Calculations with PBE+D3(BJ) in CP2K 2026.2 are used to find the pressure for which Al3InN4 (P3m1) attains a volume per atom of 11.380 Å³, to within 0.040 Å³. The settings considered here are restricted to 0, 5, 10 and 15 GPa.

The search is begun at 0 GPa, where 11.692 Å³ is found.

It is known that pressure lowers the volume per atom. With the current value too high, the calculation was therefore repeated at 5 GPa, which yielded 11.378 Å³.

This lies within the tolerance, and the search was concluded after two runs.